The question addressed is at which biaxial strain in the (0001) plane the density of Zn2Cd2Te3Se (R3m) comes to 5.656 g/cm³, within 0.010 g/cm³. It is answered with MACE-MPA-0 calculations in MACE. Only the settings -3.6, -2.4, -1.2 and 0 % are available for runs.

A first run is made at -1.2 % and gives 5.467 g/cm³. The value obtained so far is too low. Since stretching a crystal usually lowers its density, -2.4 % was run next, and 5.557 g/cm³ was obtained. By linear estimate, the target should be reached at about -3.7 %. The next run is therefore made at -3.6 %, which gives 5.650 g/cm³. The search is concluded after three runs. The setting -3.6 % gives 5.650 g/cm³, which meets the target of 5.656 g/cm³.